### Finding the biaxial strain in the (001) plane at which AlGaIn2O6 (Cm) reaches a target mean nearest-neighbour distance

For AlGaIn2O6 (Cm), the aim is to find the biaxial strain in the (001) plane at which the mean nearest-neighbour distance comes to 1.9313 Å, within 0.0005 Å, using MACE-MPA-0 calculations in MACE 0.3.16. Within this work, runs are possible at 0, +1, +2 and +3 % and at no other settings.

The first run, at 0 %, gives 1.9289 Å. It is known that stretching a crystal usually moves its atoms apart. With the present value too low, the next run therefore uses +2 %, which yields 1.9351 Å. From a straight line through the last two points, about +0.8 % should reach the target. Running at the nearest setting, +1 %, gives 1.9316 Å. The tolerance is satisfied at this point, which concludes the search.